## MgTe (zinc blende): finding the shear strain ε_xy that gives the wanted energy above the undeformed crystal

Our target is an energy above the undeformed crystal of 0.5 meV/atom for MgTe (zinc blende), within 0.1 meV/atom. We vary the shear strain ε_xy and calculate each setting with PBEsol in the unnamed code. We restrict the search to +0.29, +0.57, +0.86, +1.14, +1.43, +1.71 and +2 %, since the setup allows runs at these settings only.

At +1.43 %, the first calculation yields 1.4 meV/atom. The result so far is too high. Since the energy rises as the crystal is deformed further, the search moves to +0.86 %, which gives 0.5 meV/atom. The value is close enough to 0.5 meV/atom, so no further runs follow.